To determine which of 11 crystals that contain tantalum has a mean nearest-neighbour distance of 2.133 Å (tolerance 0.030 Å), successive CHGNet 0.3.0 calculations were performed in the chgnet package, one candidate at a time.

The mean atomic mass of every candidate is known in advance and is given in the following table.

| candidate | structure | mean atomic mass (u) |
|---|---|---|
| YTaO4 | P-4m2 | 55.64 |
| Ta2NbO6 | P-3m1 | 61.20 |
| TaAsO4 | Cmcm | 53.31 |
| Ta5SbAs3 | Cm | 139.03 |
| Ta2NbVO8 | Cmm2 | 52.81 |
| TiTaO4 | R-3m | 48.80 |
| TaWMo2Si8 | I-4m2 | 65.11 |
| KTaO3 | cubic perovskite | 53.61 |
| HfTi2TaO8 | Pmmm | 48.60 |
| Ta3NbN4O4 | Cm | 62.98 |
| Ta3SnS6 | P6_3/mcm | 85.39 |

Among crystals that contain tantalum, earlier results show that a higher mean atomic mass generally goes with a larger mean nearest-neighbour distance. This trend guided the choice of candidates. The search started with Ta2NbVO8, yielding 2.004 Å. To raise the value, a candidate with a higher mean atomic mass was selected. TaWMo2Si8, with 65.11 u, gave 2.621 Å. Linear estimation from the two most recent results points to a mean atomic mass of about 55.38 u. Among the remaining crystals, YTaO4, with 55.64 u, is closest and gave 2.113 Å. As the value lies within the tolerance, this is the crystal sought, found after three runs.